# Solution: choosing the pressure that gives KCuH2O2 (C2) its wanted lattice parameter c

Using PET-OMAD-S in UPET, runs at several settings of pressure are made until the lattice parameter c of KCuH2O2 (C2) lies within 0.0300 Å of 3.8296 Å. The setting must be one of 0, 2.5, 5 and 10 GPa, as no other runs are possible.

A first calculation at 0 GPa yields 4.0052 Å.

Next step: 2.5 GPa, chosen because the value is too high and pressure usually shortens the lattice parameters. This run gives 3.8144 Å.

The search therefore ends here, after two runs, with a result close enough to 3.8296 Å.